One of 9 crystals that contain antimony is to be found whose band gap is 1.6 eV, to within 0.1 eV. AM05 calculations in Quantum ESPRESSO treat one candidate at a time. Known formation energies of the candidates, from earlier calculations:

| candidate | structure | formation energy (eV/atom) |
|---|---|---|
| Ca2SbI | P3m1 | -1.235 |
| AlGaInSb3 | P3m1 | -0.087 |
| VRuSb | half-Heusler | -0.176 |
| VFeSb | half-Heusler | -0.240 |
| Ir2Sb | antifluorite | 0.228 |
| Al4SbAs3 | P3m1 | -0.288 |
| ZrCoSb | half-Heusler | -0.786 |
| Ta6AuSb | Pm-3 | -0.073 |
| Ca3SbAs | Pm-3m | -0.882 |

Guide: among crystals that contain antimony, earlier results link a higher formation energy with a smaller band gap in most cases. First candidate: Al4SbAs3, with 0.6 eV. Too low, so next a crystal with a lower formation energy: Ca2SbI, at -1.235 eV/atom. It gives 1.6 eV. This is the crystal sought, and the search stops here after two runs.